Zr3HfO8 (P-4m2): adjusting strain along [001] under uniaxial stress to reach a required minimum direct gap

Problem: determine the strain along [001] under uniaxial stress that gives Zr3HfO8 (P-4m2) a minimum direct gap of 4.14 eV ± 0.01 eV. Method: PBE, as run in CP2K. Only the settings 0, +1.2, +2.4 and +3.6 % can be computed.

The search starts at 0 %. The result there is 4.08 eV. An extreme setting was used first, and the value it produced is below the target. Because no setting lies further out, the search proceeds inward to +1.2 %, which gives 4.11 eV. A straight line through the last two points puts the target near +2.4 %. We run at +2.4 %, the nearest available setting, and obtain 4.14 eV. The target is reached within the tolerance after three runs, and the search ends here.